Out of 11 crystals that contain gallium, we want the one with a volume per atom of 30.67 Å³, give or take 0.80 Å³. Each candidate gets its own PBEsol run in VASP. We don't have to calculate the mean atomic mass. It's already known for every candidate:

```
candidate            mean atomic mass (u)
AlGa2In3N6 (Cm)                      49.6
Al2GaIn2P5 (C2)                      50.8
Al3GaAs2N2 (P-4m2)                   41.1
AlGa2In2Sb5 (I-4m2)                 100.5
Ga2AsP (Ima2)                        61.3
ZnGa2S4 (Aem2)                       47.6
AlGaIn4N6 (P3)                       53.3
GaBi3Br3 (Pm-3m)                    133.8
GaAlN2 (R3m)                         31.2
AlGaB2N4 (R3m)                       21.8
Ga3SbPN (Cm)                         62.7
```

For crystals that contain gallium, a higher mean atomic mass mostly goes with a larger volume per atom. That is what earlier results show. So it guides our choice.

We start with Ga2AsP. Its volume per atom comes out at 21.34 Å³.

Too low. So next we want a higher mean atomic mass. That's AlGa2In2Sb5, at 100.5 u. It gives 31.05 Å³.

This crystal fits. The search ends here.